Search over pressure for a target volume per atom of YB6 (Pm-3m)

At which pressure does the volume per atom of YB6 (Pm-3m) reach 9.534 Å³, within 0.020 Å³? Calculations with PBEsol in GPAW 26.7.0 are used to find it. The available settings are 0, 2.5, 5, 7.5 and 10 GPa, and runs at any other setting are not possible.

A first calculation at 0 GPa yields 9.668 Å³. The current value is too high. Since pressure lowers the volume per atom, the next run uses 5 GPa, which gives 9.412 Å³.

From the last two runs, a linear estimate gives roughly 2.6 GPa. The closest setting that can be used is 2.5 GPa. It yields 9.536 Å³. This is within the tolerance, and the search ends after three runs.